## Which of the films that contain aluminium has the wanted ionisation energy

Among 14 films that contain aluminium, we look for an ionisation energy of 6.21 eV, within 0.03 eV. Calculations with HSE06@PBE in GPAW test the candidates one after another. Each crystal structure was first relaxed with PBEsol, then used in these calculations. Earlier calculations give the band gap of each candidate. The table lists them.

```
candidate	crystal structure	film	band gap (eV)
Al2Ga2P3Cl3(100)	C2	20.5 Å	1.949
AlGa2As3(010)	Cm	18.1 Å	1.504
Al5InAs3P3(010)	Cm	6.0 Å	1.011
AlGaInP3(010)	Imm2	7.9 Å	1.918
AlB3PN3(010)	Cm	4.2 Å	1.537
AlGa2P3(100)	Imm2	5.8 Å	1.087
AlInP2(010)	Cm	10.0 Å	2.285
AlIn2P3(010)	Imm2	18.2 Å	1.873
Al2Ga3As5(010)	Cm	6.0 Å	0.853
Al3AsP2(010)	Imm2	5.9 Å	0.822
AlBN2(11-20)	R3m	5.7 Å	3.898
Al2CS(11-20)	P3m1	3.4 Å	2.732
AlAs(10-10)	wurtzite	17.4 Å	2.213
AlIn2As3(100)	I-4m2	6.3 Å	0.826
```

We can use a trend here. Earlier results for films that contain aluminium show that the ionisation energy is mostly higher where the band gap is larger. This points to the next candidate.

First up: AlGaInP3(010), with an ionisation energy of 5.81 eV.

The value is below the target. Next is AlBN2(11-20), with a larger band gap of 3.898 eV. It gives 6.20 eV.

It meets the tolerance. This crystal is the answer, found after two runs.